# The elastic constant C11 of crystals of space group I4/mmm that contain antimony: looking for a target value

Out of 8 crystals of space group I4/mmm that contain antimony, I looked for one with an elastic constant C11 of 100.1 GPa, within 2.0 GPa. Each candidate was calculated in turn using PET-OMAD-S in UPET 0.3.1. The table below lists the mean nearest-neighbour distance of each candidate, taken from earlier calculations.

```
candidate	mean nearest-neighbour distance (Å)
Ca2Sb	3.171
Ba2Sb	3.530
BaCaPd4Sb4	2.845
La2Sb	3.282
Mg2Sb	2.928
Bi4Sb	3.323
Ca4Sb2O	2.656
Zr4Sb4C	2.631
```

In earlier results for crystals of space group I4/mmm that contain antimony, the mean nearest-neighbour distance and the elastic constant C11 mostly move in opposite directions, with a larger mean nearest-neighbour distance going with a lower elastic constant C11, and this guided the choice.

1. The first candidate is Bi4Sb, and its elastic constant C11 comes out as 65.1 GPa.
2. The result falls short of the target, so BaCaPd4Sb4 was chosen for its smaller mean nearest-neighbour distance (2.845 Å). It gives 101.2 GPa.

This is within the tolerance, so this crystal is the one that was being looked for.